# Which pressure gives ReSnSeS3 (P3m1) the lattice parameter c I want

At which pressure does the lattice parameter c of ReSnSeS3 (P3m1) reach 11.436 Å, within 0.010 Å? I answered this with rVV10 calculations in the unnamed code. Runs are possible at 0, 0.5, 1 and 1.5 GPa and at no other settings.

I started at 1.5 GPa, which gives 11.356 Å. The result so far is too low. Since pressure usually shortens the lattice parameters, I moved to 0.5 GPa, which gives 11.528 Å.

From a linear estimate over the last two runs, the target should be near 1.03 GPa. The nearest setting I can use is 1 GPa: 11.434 Å. This lies within the tolerance, which ends the search after three runs.